We searched 10 crystals that contain aluminium for one with a formation energy of -2.833 eV/atom, within 0.100 eV/atom. Each candidate was calculated in turn with MACE-MPA-0 in MACE. Earlier calculations provide the mean nearest-neighbour distance for all candidates. The table lists them.

| candidate | structure | mean nearest-neighbour distance (Å) |
|---|---|---|
| LuScAl2O6 | P-3m1 | 1.93 |
| YAl2BO6 | R32 | 1.70 |
| AlCu | WC type | 2.58 |
| AlGa2Sb2As | Cm | 2.57 |
| AlCo3 | Cu3Au type | 2.52 |
| YAl2Ga5O12 | R3 | 1.94 |
| LaLu2AlO6 | P3m1 | 2.15 |
| Al8CoNiIr2 | C222 | 2.50 |
| Al5Ga2BN8 | P3m1 | 1.84 |
| ZrTaAl4 | Imma | 2.78 |

Among crystals that contain aluminium, a larger mean nearest-neighbour distance mostly goes with a higher formation energy, according to earlier results. This trend guided the search.

For AlCu, the first candidate, the formation energy is -0.144 eV/atom. The value is too high. The next candidate, Al5Ga2BN8, has a smaller mean nearest-neighbour distance of 1.84 Å and gives -1.058 eV/atom. The result exceeds the target. YAl2BO6, with its smaller mean nearest-neighbour distance of 1.70 Å, gives -2.772 eV/atom. It is therefore the crystal we were looking for. The search took three runs.